Among 12 crystals of space group P4/mmm, a crystal with an elastic constant C11 of 99.1 GPa ± 10.0 GPa is sought. Candidates are calculated one after another using UPET 0.3.1 at the PET-MAD-S 1.6 level. The table below lists the mean nearest-neighbour distance of the candidates, as determined in earlier calculations.

| candidate | mean nearest-neighbour distance (Å) |
|---|---|
| KBr2Cl | 2.6963 |
| ZnSnSeS | 2.7617 |
| CsNaF2 | 2.7936 |
| TiVC2 | 2.1209 |
| HfGeN2 | 2.2628 |
| TaVAl6 | 2.6820 |
| Cs2GeSnI6 | 3.2466 |
| InPt6Sb | 2.8508 |
| NbPtRu2 | 2.7489 |
| CsRbCl2 | 3.4730 |
| Sr6GeSN2 | 2.7362 |
| CdSnTeSe | 2.9915 |

For crystals of space group P4/mmm, earlier results indicate that the elastic constant C11 is mostly lower where the mean nearest-neighbour distance is larger. The candidates are chosen on this basis.

TiVC2 was calculated first and yielded 443.6 GPa. To bring the value down, the search moved to a larger mean nearest-neighbour distance: CdSnTeSe, with 2.9915 Å, gave 94.5 GPa. This crystal reproduces 99.1 GPa within the tolerance and is therefore the one that was looked for.